### Selection of a crystal by degree of spin polarisation near the Fermi level from crystals that contain ruthenium

The aim is to find, among 12 crystals that contain ruthenium, one with a degree of spin polarisation near the Fermi level of 97 %, within 4 %. Candidates are calculated one after the other with PW91 in SIESTA. The geometries had been relaxed with PBEsol before the present calculations. The following table gives the mean atomic mass of each candidate, known before the search.

```
candidate,mean atomic mass (u)
FeNiRu2 (C2/m),79
Co2RhRu (P4/mmm),80
SrRu2PbO6 (Imm2),59
BaSrRu2O6 (Imm2),52
SrCaRu2O6 (Imm2),43
RuSnPb2O6 (P4/mmm),73
SrRu2SnO6 (Imm2),50
Hf2VRu2N5 (I4/mmm),68
Ba2TaRuO6 (P4/mmm),65
TiV2RuO6 (R3),35
CoIr2Ru3 (P-3m1),124
Sr2HfRuO6 (I4/m),55
```

Earlier results for crystals that contain ruthenium show that those with a higher mean atomic mass mostly have a lower degree of spin polarisation near the Fermi level. This guides the choice of candidates.

The search starts with RuSnPb2O6, which gives 6 %. Below target, so the next candidate is TiV2RuO6, with a lower mean atomic mass of 35 u. It gives 95 %. This crystal is the one sought, and the search stops after two runs.